**Identification of a crystal with a specified volume per atom among crystals that contain iron**

From a set of 13 crystals that contain iron, a crystal with a volume per atom of 12.538 Å³, allowing a deviation of 0.200 Å³, is to be found. Each candidate is calculated individually in Quantum ESPRESSO 7.5 at the PBEsol level. For all candidates, the mean atomic mass is available in advance, as listed below.

```
candidate,structure,mean atomic mass (u)
Fe3Pd,Fm-3m,68.5
FeNi6Pt,P4/mmm,75.4
ZrFe2,cubic Laves,67.6
NbAlFe2,Heusler,57.9
FePt6Si,P4/mmm,156.8
InFeO3,cubic perovskite,43.7
InFe3O6,R3,37.8
FeAgAs,P4/nmm,79.5
FeCoNi2B2,Fmm2,42.3
Fe3CoB4,Pm,33.7
Fe3Ni2,R-3m,57.0
AlFeF5,Immm,25.4
MnFe2Ni3,Pmmm,57.1
```

Earlier results for crystals that contain iron show that those with a higher mean atomic mass mostly have a larger volume per atom. This is used to guide the choice of candidates.

The search starts with Fe3CoB4, which gives 7.664 Å³.

This result is below the target, so a crystal with a higher mean atomic mass is taken next: FeAgAs, whose mean atomic mass is 79.5 u. It gives 14.781 Å³.

Drawing a straight line through the last two points, the target should sit near a mean atomic mass of 65.1 u. ZrFe2 is nearest among those left, with 67.6 u, and comes out at 13.864 Å³.

A linear estimate from the last two results places the target near a mean atomic mass of 50.4 u. The closest remaining candidate is Fe3Ni2, at 57.0 u, which yields 11.024 Å³.

From the last two results, a linear estimate points to a mean atomic mass of roughly 62.7 u. Among those left, NbAlFe2 is closest with 57.9 u. It returns 12.491 Å³.

This crystal is therefore accepted as the one looked for, and the search is concluded.